## Which of the crystals of space group P3m1 that contain nitrogen has the wanted elastic constant C44

We search among 15 crystals of space group P3m1 that contain nitrogen for one with an elastic constant C44 of 44.1 GPa within 4.0 GPa, computing one candidate after the other with SevenNet-l3i5 in SevenNet.

Earlier calculations supply the formation energy for all candidates. We list them in the table below.

\begin{tabular}{lr}
\hline
candidate & formation energy (eV/atom) \\
\hline
Hf3CrMo2N6 & -0.90 \\
ZrHfCN & -1.26 \\
NbMoN & -0.45 \\
CrWCN & -0.19 \\
TiMo3CN3 & -0.62 \\
ZrHfWN3 & -1.14 \\
Y2AlGaN4 & -1.03 \\
YScInN3 & -1.13 \\
HfNbCN & -1.11 \\
MgSnN2 & -0.28 \\
Zr2HfCN2 & -1.52 \\
ZrNbCN & -1.05 \\
Al2Ga4As3N3 & -0.22 \\
Zr4TaV3C4N4 & -0.64 \\
Al2PN & -0.73 \\
\hline
\end{tabular}

Earlier results for crystals of space group P3m1 that contain nitrogen show that those with a higher formation energy mostly have a lower elastic constant C44. We use this to guide the choice.

1. A first calculation for Zr2HfCN2 yields 139.6 GPa.
2. That is too high, so we take a crystal with a higher formation energy: NbMoN, with −0.45 eV/atom. It gives 60.5 GPa.
3. A straight line through the last two results places the target at a formation energy of about −0.23 eV/atom. Among the remaining candidates, Al2Ga4As3N3 comes nearest, with −0.22 eV/atom, and gives 27.5 GPa.
4. Fitting a straight line to the last two results places the target at a formation energy of about −0.34 eV/atom. MgSnN2, at −0.28 eV/atom, is the closest of those left, and its result is 46.1 GPa.

With this the target 44.1 GPa is reached, and this crystal is our answer. The search uses four runs.